# Choosing the biaxial strain in the (001) plane for Si5Ge2C3 (Imm2) to reach a set mean nearest-neighbour distance

The target is a mean nearest-neighbour distance of 2.0231 Å for Si5Ge2C3 (Imm2), to within 0.0009 Å. Runs with r2SCAN in VASP 6.6.1 at different values of the biaxial strain in the (001) plane are used to locate it. The available settings for this search are 0, +1, +2 and +3 %, so the answer has to be taken from these alone.

Starting at 0 %, we obtain 2.0119 Å.

With the value too low, the choice of the next setting follows from the fact that stretching a crystal usually moves its atoms apart. Accordingly, +1 % is tried next, and it yields 2.0172 Å.

A straight line through the last two runs reaches the target at about +2.1 %. The nearest available setting is +2 %, which gives 2.0227 Å.

This is within the tolerance of the target, so the search ends here.